The task is to find the share of In replaced by Ga at which In2SbP (P-4m2) has a lattice parameter a of 4.326 Å. A result within 0.020 Å counts. We use PBE+D3(BJ) in CP2K. The answer must come from the settings we can actually run. Those are 0, 25, 50, 75 and 100 %, and only those.

We start at 100 %. The result is 4.097 Å. We started at the extreme setting. The value was too low. So we can only move in one direction, and 50 % comes next. It gives 4.241 Å. A linear estimate from the last two runs puts the target near 20 %. We take the closest setting we have, 25 %. The result is 4.328 Å. That meets the tolerance. No further runs are needed.